### Worked problem: a target density among crystals of space group P-6m2

Sought is a crystal among 10 crystals of space group P-6m2 whose density lies within 0.4 g/cm³ of 7.9 g/cm³. Calculations use PBE in VASP, one candidate after another.

Known in advance is the mean atomic mass of every candidate:

```
candidate  mean atomic mass (u)
LaNiAg                      102
Pt4SiGe                     147
TaPbSe2                     137
Na2SnPbO4                    54
LaZnGa                       91
V3GeS4O                      41
Mn2BiSb                     110
Mg14AlCd                     30
GaInBi2O6                    70
Ru6WMo                      111
```

Since earlier results for crystals of space group P-6m2 mostly pair a higher mean atomic mass with a higher density, this trend directs the search.

The first candidate is Mg14AlCd, with a density of 2.2 g/cm³. That is too low, so a crystal with a higher mean atomic mass comes next: LaZnGa, with a mean atomic mass of 91 u. It gives 6.4 g/cm³. From the last two results, a linear estimate points to a mean atomic mass of about 113 u. Of the remaining crystals, Ru6WMo, at 111 u, is nearest. It gives 12.9 g/cm³. The straight line through the last two points meets the target at a mean atomic mass near 96 u. The candidate closest to this is LaNiAg (102 u): 7.5 g/cm³. The search therefore ends here, after four runs, with the crystal that reaches 7.9 g/cm³.